Target: a surface energy of 2.154 J/m², within 0.002 J/m², for HfPtSi (half-Heusler). Setting varied: thickness of a film with (110) faces. Method: PET-OMAD-S in UPET 0.3.1. Calculations are available only at 4.3, 6.5, 8.6 and 10.8 Å.

At 10.8 Å, the first run yields 2.158 J/m². An extreme setting was tried first and returned a value above the target. The search continues on the one side left, with 6.5 Å, which gives 2.145 J/m². With the target bracketed by 6.5 Å and 10.8 Å, the next setting is 8.6 Å, which yields 2.153 J/m². This is within the tolerance, so the search ends.